Using CP2K 2026.2 at the LDA level, we searched for the strain along [11-20] under uniaxial stress giving Sc2CuSeS3 (P-6m2) a uniaxial stress of 0.64 GPa, within 0.10 GPa. We can carry out calculations at -1.5, -0.75, +0.75 and +1.5 %, and at no other settings.

The run at +1.5 % comes out at 1.40 GPa. At this stage the value is too high. Given that more stretching needs more tensile stress, the next setting is +0.75 %, at 0.70 GPa. Close enough to 0.64 GPa, so the search is complete.